The task is to identify which of 12 films that contain cadmium has an electron affinity of 4.7 eV, within 0.1 eV. The electron affinity is calculated with LDA in GPAW, one candidate at a time. The calculations were performed on structures that had been relaxed with PBEsol beforehand.

The candidates and their band gap, as known from earlier calculations, are given in the table below.

```json
[
  {"candidate": "Cd3TeSe2(11-20)", "crystal structure": "P3m1", "film": "8.8 Å", "band gap (eV)": 1.20},
  {"candidate": "CdHgTeS(11-20)", "crystal structure": "P3m1", "film": "4.4 Å", "band gap (eV)": 1.92},
  {"candidate": "MgZnCdO3(100)", "crystal structure": "Imm2", "film": "8.3 Å", "band gap (eV)": 0.98},
  {"candidate": "CdTe(10-10)", "crystal structure": "wurtzite", "film": "15.8 Å", "band gap (eV)": 0.99},
  {"candidate": "MgCdTeS(11-20)", "crystal structure": "P3m1", "film": "8.6 Å", "band gap (eV)": 1.77},
  {"candidate": "SrZnCdAs2(11-20)", "crystal structure": "P3m1", "film": "8.6 Å", "band gap (eV)": 0.47},
  {"candidate": "HgCdSe2(11-20)", "crystal structure": "P3m1", "film": "8.7 Å", "band gap (eV)": 1.05},
  {"candidate": "Cd3Hg2Ge5N10(11-20)", "crystal structure": "–", "film": "8 Å, Hg at the surface", "band gap (eV)": 0.33},
  {"candidate": "CdO(11-20)", "crystal structure": "wurtzite", "film": "5.5 Å", "band gap (eV)": 0.84},
  {"candidate": "CdS(110)", "crystal structure": "zinc blende", "film": "8.3 Å", "band gap (eV)": 1.52},
  {"candidate": "ZnCdSe2(11-20)", "crystal structure": "P3m1", "film": "6.2 Å", "band gap (eV)": 1.88},
  {"candidate": "CdZnS2(11-20)", "crystal structure": "P3m1", "film": "7.9 Å", "band gap (eV)": 2.02}
]
```

For films that contain cadmium, earlier results indicate that the electron affinity is mostly smaller where the band gap is larger. This trend is used to choose the next candidate.

1. The search begins with ZnCdSe2(11-20), which gives 4.2 eV.
2. As the result falls short of the target, the next candidate should have a smaller band gap. Cd3TeSe2(11-20), at 1.20 eV, is chosen and yields 4.5 eV.
3. According to a linear estimate based on the last two results, the target corresponds to a band gap of about 0.75 eV. CdO(11-20), at 0.84 eV, is the closest candidate remaining and gives 5.3 eV.
4. A linear estimate from the last two results places the target near a band gap of 1.11 eV. The nearest remaining candidate is HgCdSe2(11-20), with 1.05 eV, which yields 4.8 eV.

This result matches the target within the tolerance, so the crystal is the one being looked for. The search required four runs.